## Which of the films that contain oxygen has the wanted ionisation energy

The question here is which of 12 films that contain oxygen has an ionisation energy of 7.397 eV, within 0.200 eV. The ionisation energy is calculated with TPSS in VASP, one candidate at a time. The crystal structures were relaxed beforehand with a different method, PBEsol.

Earlier calculations provide the band gap for all candidates. They are collected here.

| candidate | crystal structure | film | band gap (eV) |
|---|---|---|---|
| ZrO2(100) | – | 10 Å, O at the surface | 3.83 |
| Mg2ZnO3(10-10) | P-3m1 | 10.4 Å | 0.19 |
| TiO2(001) | Pnma | 9.0 Å | 2.76 |
| AlCoO3(0001) | R-3 | 4.3 Å | 1.40 |
| SiGeO4(100) | P2_1 | 4.4 Å | 4.32 |
| Zr2SeO3(100) | – | 10 Å, Se at the surface | 0.78 |
| Ba2SnO4(001) | – | 13 Å, Ba at the surface | 2.62 |
| ZrHfO4(110) | I4_1/a | 5.4 Å | 3.01 |
| HfTiO4(100) | Pmn2_1 | 3.9 Å | 4.44 |
| AlHO2(010) | Pnma | 7.1 Å | 4.18 |
| AlPO4(100) | I-4 | 10.1 Å | 4.28 |
| InGaZnO4(11-20) | R3m | 6.6 Å | 1.77 |

Earlier results for films that contain oxygen show that those with a larger band gap mostly have a higher ionisation energy. This guides the choice of the next candidate.

The first candidate is SiGeO4(100), whose ionisation energy comes out at 8.429 eV.

The result lies above the target, so the search moves to a smaller band gap. ZrHfO4(110), at 3.01 eV, gives 5.226 eV.

The last two results, joined by a straight line, suggest a band gap of about 3.90 eV. Among those left, ZrO2(100) (3.83 eV) is closest. The result is 7.292 eV.

This crystal is the one the search was for. It took three runs to find it.